Finding the biaxial strain in the (001) plane that gives GdInPt4 (F-43m) a set volume per atom

The task was to find the biaxial strain in the (001) plane that brought the volume per atom of GdInPt4 (F-43m) to 17.852 Å³, within 0.020 Å³. Calculations were done with PBEsol in the unnamed code. The available runs covered -0.75, 0, +0.75 and +1.5 % and no other settings.

The search began at +1.5 %, with a result of 18.180 Å³. 0 % came next and gave 17.968 Å³. It was chosen because the value had been too high and stretching a crystal usually gives it more volume. A straight line through the last two runs reached the target at about -0.82 %. The nearest available setting was -0.75 %, which gave 17.864 Å³. It was within the tolerance, so the search stopped there.